Goal: a basal-plane product of resistivity and mean free path of 13.470 ×10⁻¹⁶ Ω m² ± 0.100 ×10⁻¹⁶ Ω m² for Zr2Ag (I4/mmm), by varying the pressure. Calculations: PBEsol, VASP. The available settings are 0, 1.5, 3, 4.5 and 6 GPa, and no others.

Start at 0 GPa, which gives 14.649 ×10⁻¹⁶ Ω m². With the extreme setting the value is too high, which leaves settings on one side only. 1.5 GPa comes next and gives 13.975 ×10⁻¹⁶ Ω m². A straight line through the last two runs reaches the target near 2.6 GPa. The nearest available setting, 3 GPa, gives 13.526 ×10⁻¹⁶ Ω m². This lies within the tolerance. Done after three runs.

In order, the runs were as follows.

<table>
<tr><th>pressure (GPa)</th><th>basal-plane product of resistivity and mean free path (×10⁻¹⁶ Ω m²)</th></tr>
<tr><td>0</td><td>14.649</td></tr>
<tr><td>1.5</td><td>13.975</td></tr>
<tr><td>3</td><td>13.526</td></tr>
</table>